I wanted to find the biaxial strain in the (0001) plane at which Si3SnC2 (P3m1) had a mean nearest-neighbour distance of 2.0063 Å, to within 0.0020 Å, and ran PET-OMat-S calculations in UPET to find it. The set of settings open to calculation was -2.4, -1.2, 0, +1.2 and +2.4 %, and nothing else.

I started at 0 %, which gave 1.9973 Å.
With the result too low, I used the fact that stretching a crystal usually moves its atoms apart to pick the side of the next step. +1.2 % gave 2.0063 Å.
Since that was close enough to 2.0063 Å, no further runs were needed.